The question is at which biaxial strain in the (100) plane the density of CuAgHgI4 (P222) comes to 5.48 g/cm³ to within 0.01 g/cm³. It is answered by calculations with PBE in VASP 6.6.1. Only the settings 0, +0.8, +1.6 and +2.4 % are available for the calculations.

An initial run at 0 % returns 5.55 g/cm³. At this stage the result is too high, and stretching a crystal usually lowers its density. Setting +0.8 % is therefore run next. It gives 5.51 g/cm³.

The last two runs, joined by a straight line, place the target at about +1.40 %. At +1.6 %, the nearest setting available, the result is 5.48 g/cm³. At +1.6 %, with 5.48 g/cm³, the target is met. The search took three runs.